**Biaxial strain in the (010) plane as a means of adjusting the in-plane stress of Sc3In5N8 (Cmm2)**

We sought the biaxial strain in the (010) plane at which the in-plane stress of Sc3In5N8 (Cmm2) reaches -0.782 GPa, within 0.200 GPa, using CHGNet 0.3.0+D3(BJ) calculations in the chgnet package. Only the settings -1.5, -0.75, +0.75 and +1.5 % can be computed.

At -1.5 %, the first calculation gave -1.588 GPa.

So far the result is too low. It is known that more stretching needs more tensile stress. The search therefore moves to -0.75 %. There the value is -0.832 GPa. This lies within the tolerance of the target value. No further runs are needed.